# Crystals of space group Cm that contain phosphorus: screening by density

This entry searches 12 crystals of space group Cm that contain phosphorus for a density of 4.2 g/cm³ within 0.1 g/cm³. Each candidate is calculated in turn with PBEsol in GPAW 26.7.0. Candidates listed with their known mean atomic mass:

```
candidate     mean atomic mass (u)
AlSbP2                        52.7
NbAsP                         66.3
Al2In3As2P3                   64.1
Al4As3P                       45.5
Zn3Al3As2PS3                  46.2
TaAsP                         95.6
Al2B3As2P3                    32.9
Cd4Ge4As3P5                   70.0
Al3In3As2P4                   58.3
Al5Sb3AsP                     60.6
Al2AsP                        40.0
In4Sb3P                      106.9
```

The candidates are crystals of space group Cm that contain phosphorus. Earlier results for crystals of space group Cm that contain phosphorus indicate that a higher mean atomic mass mostly comes with a higher density, and this guides which candidate is tried. A first calculation for Al4As3P yields 3.4 g/cm³. Too low: the search moves to a higher mean atomic mass, choosing Al3In3As2P4 (58.3 u). The result is 4.1 g/cm³. Target reached: Al3In3As2P4 gives 4.1 g/cm³, after two runs in total.